# Which value of the share of Tl replaced by Ag brings MgTl (CsCl type) to the wanted density

The question was what share of Tl replaced by Ag brings the density of MgTl (CsCl type) to 8.05 g/cm³, give or take 0.09 g/cm³. I searched for the answer with PBEsol in VASP. Of all the settings, only 0, 25, 75 and 100 % are open to me for runs.

The first calculation was at 75 %. It came out at 6.87 g/cm³. This was too low. To see which way the value moves, I ran 25 % as well and got 7.76 g/cm³.

A straight line through the last two runs reaches the target at about 9 %. The nearest setting I could use was 0 %, and it gave 8.03 g/cm³. This is close enough to 8.05 g/cm³, and the search ended with that run.

I have put all of these runs in a table below, in the order they were done.

```
share replaced (%)  density (g/cm³)
75                             6.87
25                             7.76
0                              8.03
```